Among 11 films with (100) faces, which one has an ionisation energy of 4.866 eV, within 0.090 eV? To answer this, we calculate the ionisation energy with PBEsol in GPAW, one candidate after another.

The mean nearest-neighbour distance of each candidate is known from earlier calculations. The values are listed below.

```
candidate       crystal structure    film  mean nearest-neighbour distance (Å)
Al2InP3(100)                I-4m2   4.0 Å                                 2.33
Al5As2P3(100)                Imm2   7.9 Å                                 2.36
Pb5Te2Se3(100)               C2/m  19.1 Å                                 2.96
Cs3I2Br(100)                 Cmmm   6.3 Å                                 3.71
K5Br2Cl3(100)                Immm   6.7 Å                                 3.09
HfTiO4(100)                  P2_1   4.9 Å                                 1.91
Sc2GeTe4(100)               I-4m2   5.9 Å                                 2.76
ZrTiO4(100)                  Pmma   3.9 Å                                 1.89
ZnGeN2(100)                Pna2_1  10.9 Å                                 1.86
Al3AsP2(100)                 Imm2   3.9 Å                                 2.32
Al4GaAs5(100)                Imm2   6.0 Å                                 2.45
```

The choice is guided by a trend. For films with (100) faces, those with a larger mean nearest-neighbour distance mostly show a lower ionisation energy.

We begin with ZnGeN2(100). The result is 5.580 eV.

The result lies above the target. We therefore turn to a crystal with a larger mean nearest-neighbour distance: Al2InP3(100), at 2.33 Å. Its value is 5.654 eV.

This result for Al2InP3(100) runs against the rule of thumb. Other factors besides the mean nearest-neighbour distance play a part. The search proceeds. With the result too high, the next choice is Pb5Te2Se3(100), which has a larger mean nearest-neighbour distance (2.96 Å). The calculation gives 4.716 eV.

The last two results define a straight line. It reaches the target at a mean nearest-neighbour distance of about 2.86 Å. Among those left, Sc2GeTe4(100) is closest, at 2.76 Å, and gives 4.938 eV.

This crystal meets the requirement, and the search ends.